This section identifies a crystal among 16 crystals that contain sulfur whose lattice thermal conductivity at 300 K equals 5.9 W/(m K) within 1.0 W/(m K). Each candidate is calculated in turn with PET-OMAD-S in UPET.

We list the known mean atomic mass of the candidates below.

\begin{tabular}{lrr}
\hline
candidate & structure & mean atomic mass (u) \\
\hline
BPS4 & I-4 & 28.3 \\
InTlS2 & R-3m & 95.8 \\
Zn6Te3Se2S & P3m1 & 80.4 \\
Cu2ZnSnS4 & I-4 & 54.9 \\
MgS2 & Pa-3 & 29.5 \\
Mg2CdS3 & I-4m2 & 42.9 \\
Cd3HgS4 & P3m1 & 83.3 \\
KBiS2 & R-3m & 78.0 \\
ZnCu2PbS4 & I-4 & 66.0 \\
Be4Te3S & P-43m & 56.4 \\
Zn2GaCuS4 & I-42m & 49.0 \\
KYS2 & R-3m & 48.0 \\
Cd2HgSeS2 & Imm2 & 94.8 \\
Cd3HgS4 & P-4m2 & 83.3 \\
Be2TeS & P-4m2 & 44.4 \\
MgCdSeS & P3m1 & 61.9 \\
\hline
\end{tabular}

The choice of candidates follows a trend seen in earlier results for crystals that contain sulfur. In these, a higher mean atomic mass usually comes with a lower lattice thermal conductivity at 300 K.

The search begins with BPS4, which yields 15.4 W/(m K). The result lies above the target, which points to Mg2CdS3 with its higher mean atomic mass of 42.9 u. It yields 8.6 W/(m K). A straight line through the last two results puts the target at a mean atomic mass of about 48.7 u. Of the remaining candidates, Zn2GaCuS4 comes closest (49.0 u) and gives 17.9 W/(m K). The rule of thumb fails for Zn2GaCuS4, whose result lies further from the target. The mean atomic mass alone thus does not determine the result, and we continue. A higher mean atomic mass should lower the result, so we calculate ZnCu2PbS4, with 66.0 u, and find 5.7 W/(m K). ZnCu2PbS4 meets the target with 5.7 W/(m K), after four runs.